There are 8 films that contain bismuth to choose from. We want an ionisation energy of 5.25 eV, with a tolerance of 0.02 eV. CP2K computes one candidate at a time with LDA. The geometry of each crystal was first relaxed with PBEsol.

The table gives the band gap for each candidate. These values come from earlier calculations.

| candidate | crystal structure | film | band gap (eV) |
|---|---|---|---|
| Al3InBi3As(010) | Cm | 8.9 Å | 0.69 |
| Ga3Bi2P(100) | Imm2 | 4.2 Å | 0.99 |
| TiAlBi2O6(11-20) | R-3 | 11.1 Å | 0.99 |
| Ga2In2BiP3(010) | Cm | 4.1 Å | 1.42 |
| Tl2BiSbSe4(010) | C2/m | 8.4 Å | 0.99 |
| BiVO4(001) | I4_1/a | 11.6 Å | 2.08 |
| Na6BiSb(11-20) | P-6m2 | 5.4 Å | 0.40 |
| NaBiTe2(11-20) | R3m | 10.5 Å | 0.88 |

Earlier results for films that contain bismuth show a pattern. Those with a larger band gap mostly have a higher ionisation energy. This guides the choice.

1. First candidate: Tl2BiSbSe4(010), with an ionisation energy of 4.80 eV.
2. Too low. The next candidate needs a larger band gap. We take Ga2In2BiP3(010), at 1.42 eV. The result is 5.26 eV.

That is the crystal we wanted. The search took two runs.